The question is at which pressure the mean nearest-neighbour distance of Rb5ICl4 (P4/mmm) comes to 3.346 Å to within 0.005 Å. It is answered by calculations with PBE in CP2K 2026.2. Calculations can be carried out at the following settings only: 0, 0.5, 1 and 1.5 GPa.

The first run is made at 1.5 GPa and gives 3.317 Å. The current result is too low. It is known that pressure usually brings the atoms closer together, so the search moves to 0.5 GPa, where the value is 3.372 Å. Drawing a straight line through the two latest results puts the target near 0.97 GPa, so the next run is at 1 GPa. It gives 3.343 Å. With this result inside the tolerance, the search is concluded.

Each of the runs described is set out in the table that follows, in the order performed.

```
pressure (GPa)  mean nearest-neighbour distance (Å)
1.5                                           3.317
0.5                                           3.372
1                                             3.343
```